At which pressure does the minimum optical phonon frequency of Cs2TeCl6 (Fm-3m) come to 55.9 cm⁻¹, within 0.7 cm⁻¹? We answer this with PBEsol calculations in VASP. We can only run the calculation at 0, 1, 2 and 3 GPa.

The starting point is 3 GPa, with a result of 57.8 cm⁻¹. A first run at the outermost setting gave a value that was too high. The only way to go from there is toward the other end, so we tried 1 GPa next and got 51.1 cm⁻¹. The linear estimate from the last two runs is about 2.4 GPa. The nearest setting we can use is 2 GPa, and it gives 56.0 cm⁻¹. That is inside the tolerance for a target of 55.9 cm⁻¹, so we stop after three runs.